The question was at which share of Sb replaced by As the volume per atom of MnSb (NiAs type) would reach 20.288 Å³, within 0.200 Å³. Calculations with PBE in GPAW were used to answer it. No settings other than 0, 25, 50, 75 and 100 % could be used for the runs.

Starting at 25 %, the calculation gave 19.201 Å³. The value was too low. Since one run alone did not indicate the direction, a second one followed at 50 %, giving 17.990 Å³. By a linear estimate through the last two points, the target lay at about 3 %. At 0 %, the nearest setting that could be used, the result was 20.169 Å³. This lay within the tolerance of the target, and the search ended there after three runs.